We look for a crystal with an electron affinity of 3.3 eV, give or take 0.1 eV, among 13 films with (11-20) faces. The electron affinity is computed for one candidate after another, with revPBE+D3(BJ) in CP2K. Before these calculations, all structures were relaxed with PBE. For each candidate, the band gap from earlier calculations is as follows.

```
candidate	crystal structure	film	band gap (eV)
Si2GeC(11-20)	R3m	3.6 Å	0.874
ZnCdSe2(11-20)	R3m	4.2 Å	2.326
Ga2SbAs(11-20)	P3m1	4.2 Å	1.605
CdTe(11-20)	wurtzite	9.3 Å	1.742
InAlN2(11-20)	P3m1	5.0 Å	0.737
Cs2RbKI4(11-20)	–	11 Å, K at the surface	3.587
InN(11-20)	wurtzite	5.3 Å	0.416
InBP2(11-20)	R3m	3.7 Å	1.204
CsRbI2(11-20)	–	11 Å, Rb at the surface	3.582
GaIn4Sb3As2(11-20)	R3m	6.8 Å	0.457
AlH3(11-20)	R-3c	11.2 Å	1.751
Cs2RbNaI4(11-20)	–	11 Å, Na at the surface	3.551
Al2AsP(11-20)	R3m	7.9 Å	1.353
```

Earlier results for films with (11-20) faces show that those with a larger band gap mostly have a smaller electron affinity, which helps choose where to look next. First up is InBP2(11-20), with an electron affinity of 4.1 eV. The value lies above the target, and AlH3(11-20), whose band gap of 1.751 eV is larger, is tried next. The result is 4.9 eV. The step to AlH3(11-20) went against expectations and away from the target. The band gap alone does not decide the outcome, and we continue from here. Being too high, this points towards a larger band gap. The candidate Cs2RbNaI4(11-20), with a band gap of 3.551 eV, gives 1.7 eV. A straight line through the last two results puts the target at a band gap of about 2.651 eV. Of the candidates left, ZnCdSe2(11-20) comes nearest (2.326 eV), and it gives 3.4 eV. So this is the one, and no further candidates need checking.